Silicon-doped crystals that contain nitrogen: selection by change in volume per atom

This search covers 15 silicon-doped crystals that contain nitrogen. The target is a change in volume per atom of 4.220 %, within 0.300 %, calculated with PBE in VASP for one candidate at a time. Values of distance to the site's neighbours from prior calculations are available for all candidates:

| candidate | crystal structure | defect | mean distance to neighbours (Å) |
|---|---|---|---|
| Al5GaN6 | R3 | Si-doped, cell of 48 atoms | 1.7905 |
| B6Sb5N | P31m | Si-doped, cell of 36 atoms | 1.8815 |
| ScAl3N4 | Pm-3m | Si-doped, cell of 32 atoms | 2.5077 |
| Sc3GaN4 | Pmm2 | Si-doped, cell of 32 atoms | 2.0081 |
| AlGa2PN2 | Cm | Si-doped, cell of 24 atoms | 1.9361 |
| Al3Ga2InN6 | Cm | Si-doped, cell of 24 atoms | 1.7933 |
| AlGa4B3N8 | Pmm2 | Si-doped, cell of 32 atoms | 1.7593 |
| AlB4PN4 | R3m | Si-doped, cell of 40 atoms | 1.7070 |
| ScAlIn2N4 | P-42m | Si-doped, cell of 32 atoms | 1.7986 |
| GaInAsN | P3m1 | Si-doped, cell of 36 atoms | 1.7776 |
| ScN | rock salt | Si-doped, cell of 32 atoms | 2.4565 |
| Ga4PN3 | P3m1 | Si-doped, cell of 32 atoms | 2.3232 |
| AlGaIn2N4 | I-4 | Si-doped, cell of 32 atoms | 1.7958 |
| Sc2InN3 | I4/mmm | Si-doped, cell of 30 atoms | 2.5204 |
| Ta2Nb3CN4 | P3m1 | Si-doped, cell of 40 atoms | 2.3783 |

Within silicon-doped crystals that contain nitrogen, earlier data show that crystals with a larger distance to the site's neighbours mostly also have a larger change in volume per atom. This is used to direct the search.

The first candidate is Si-doped ScAlIn2N4, whose change in volume per atom comes out as -0.289 %. This is too low, so a crystal with a larger distance to the site's neighbours is taken next: Si-doped Ga4PN3, whose distance to the site's neighbours is 2.3232 Å. It gives -0.053 %. As the value is below the target, Si-doped Sc2InN3 is tried next, having a larger distance to the site's neighbours (2.5204 Å). It yields 5.848 %. A linear estimate places the target at a distance to the site's neighbours of about 2.4660 Å. Among the remaining candidates, Si-doped ScN is nearest with 2.4565 Å, and its result is 4.322 %. This lies within the tolerance of the target, and the crystal is the one looked for. The search ends after four runs.